# Picking a crystal by longitudinal speed of sound among crystals that contain tellurium

Which of 14 crystals that contain tellurium has a longitudinal speed of sound of 3.88 km/s, within 0.06 km/s? The longitudinal speed of sound is calculated with PET-OMAD-S in UPET 0.3.1, one candidate at a time. Below, the known mean atomic mass of each candidate is listed:

```json
[
  {"candidate": "Pb4TeSe3", "structure": "Pm-3m", "mean atomic mass (u)": 149.16},
  {"candidate": "GaIn2Te3", "structure": "P-3m1", "mean atomic mass (u)": 113.69},
  {"candidate": "Cd5TeSe2S2", "structure": "Imm2", "mean atomic mass (u)": 91.17},
  {"candidate": "HgSnTeSe", "structure": "R3m", "mean atomic mass (u)": 131.47},
  {"candidate": "Zn5CdTe3Se3", "structure": "Cm", "mean atomic mass (u)": 88.25},
  {"candidate": "ZnCd2HgTe4", "structure": "P-4m2", "mean atomic mass (u)": 125.15},
  {"candidate": "Sr4TeS3", "structure": "Pm-3m", "mean atomic mass (u)": 71.78},
  {"candidate": "Sc2TeS2", "structure": "Immm", "mean atomic mass (u)": 56.33},
  {"candidate": "In2CuAsTe2", "structure": "I-4m2", "mean atomic mass (u)": 103.88},
  {"candidate": "ZnCdTe2", "structure": "P3m1", "mean atomic mass (u)": 108.25},
  {"candidate": "Zn4TeSe2S", "structure": "P3m1", "mean atomic mass (u)": 72.39},
  {"candidate": "Ag6AsPTe8", "structure": "Pm", "mean atomic mass (u)": 110.87},
  {"candidate": "AgInTe2", "structure": "R-3m", "mean atomic mass (u)": 119.47},
  {"candidate": "ZnAl2Te4", "structure": "I-4", "mean atomic mass (u)": 89.96}
]
```

Earlier results for crystals that contain tellurium show that those with a higher mean atomic mass mostly have a lower longitudinal speed of sound, and this guides the choice. The first candidate is Zn4TeSe2S, with a longitudinal speed of sound of 4.26 km/s. Too high. A higher mean atomic mass is needed, so Zn5CdTe3Se3 (88.25 u) is next, giving 3.86 km/s. Here the search ends, since this is the crystal we wanted.